At which pressure does the density of Hf2TiO6 (P-3m1) reach 9.094 g/cm³, within 0.030 g/cm³? Calculations with PBEsol in the unnamed plane-wave code answer this. Calculations can be done at 0, 5, 10, 15 and 20 GPa and at no other setting.

At 15 GPa, the first run gives 9.562 g/cm³. It is known that pressure raises the density. With the current value too high, the search continues at 5 GPa, which yields 9.252 g/cm³. The last two runs, joined by a straight line, point to about -0.1 GPa. At 0 GPa, the nearest setting available, the result is 9.084 g/cm³. The result lies close enough to 9.094 g/cm³, so the search stops after three runs.